Among 11 crystals of space group Cmmm, the one with a Fermi velocity of 3.51 ×10⁵ m/s, within 0.20 ×10⁵ m/s, is sought. The Fermi velocity is calculated for one candidate at a time, with revTPSS in VASP. For the structures, an earlier relaxation with PBEsol was used. Known values of mean atomic mass are given for all candidates in the following table.

```
candidate  mean atomic mass (u)
NbWMo2                   117.16
NbW3                     161.11
TaNbMo2                  116.44
Co2NiPt                   92.91
Co2NiCu                   60.03
Co2NiPd                   70.74
TiW3                     149.85
FeNi3                     57.98
AgMo                     101.91
NiAg                      83.28
V2GeO                     47.63
```

Earlier results are available for crystals of space group Cmmm. They show that those with a higher mean atomic mass mostly have a higher Fermi velocity, and the candidates are chosen accordingly.

A first calculation is made for V2GeO. It gives 3.15 ×10⁵ m/s.

The value is too low. The next candidate, FeNi3, has a higher mean atomic mass (57.98 u). For it, 3.06 ×10⁵ m/s is obtained.

Against the rule of thumb, FeNi3 led away from the target. Clearly, the mean atomic mass does not decide everything. Further candidates are tried. A higher mean atomic mass should bring the value up. So we try Co2NiCu, at 60.03 u. The result is 2.90 ×10⁵ m/s.

The result for Co2NiCu moved away from the target. This goes against the rule of thumb. So the mean atomic mass is not all that counts. The search is continued. Since the value is too low, the next choice is Co2NiPd, whose mean atomic mass is higher at 70.74 u. The result is 3.60 ×10⁵ m/s.

This crystal meets the requirement. The search is finished after four runs.